Let us find, among 13 crystals of space group R3m, one whose effective hole mass is 0.670 mₑ within 0.030 mₑ. We calculate the candidates one by one with PBE in CP2K. A relaxation with PBEsol provided the crystal structures for these calculations.

From earlier calculations we already know the band gap of every candidate:

```
candidate   band gap (eV)
Mg5SeS4               2.6
Y2Al2In3N7            1.4
Mg2Zn3SeS4            1.8
Ga5As2P3              1.0
Cd5SeS4               0.8
ScAlGa2N4             1.3
AlGa4P5               1.6
Ga3InP4               1.1
Al8Sb3AsP4            0.6
AlGa4As5              0.6
AlGa4N5               2.0
GaIn6P7               0.5
BaSrHf2O6             3.7
```

Among crystals of space group R3m, a larger band gap has mostly gone with a larger effective hole mass in earlier results, which tells us where to look.

First up is AlGa4P5, with a result of 0.234 mₑ. Since the result is too low, Mg5SeS4 comes next. Its band gap of 2.6 eV is larger. The calculation gives 0.674 mₑ. That matches the target of 0.670 mₑ, so the search ends with this crystal.